Finding the biaxial strain in the (0001) plane that gives Si2Ge7Sn (R3m) a chosen mean nearest-neighbour distance

The mean nearest-neighbour distance of Si2Ge7Sn (R3m) is to be brought to 2.4565 Å, within 0.0010 Å, by a suitable choice of biaxial strain in the (0001) plane. The calculations use PET-MAD-S 1.6 in UPET 0.3.1. Runs are possible at -2, -1, 0, +1 and +2 %, and not at any setting in between.

The first run, at -2 %, gives 2.4396 Å. It is known that stretching a crystal usually moves its atoms apart. As the value obtained so far is too low, the search moves to -1 %, and the result there is 2.4510 Å.

Moving on in the same direction, the next run at 0 % gives 2.4566 Å. Since this falls within the tolerance, the search is complete after three runs.

Below, the same runs are summarized in a single table, ordered as they were carried out.

| strain (%) | mean nearest-neighbour distance (Å) |
|---|---|
| -2 | 2.4396 |
| -1 | 2.4510 |
| 0 | 2.4566 |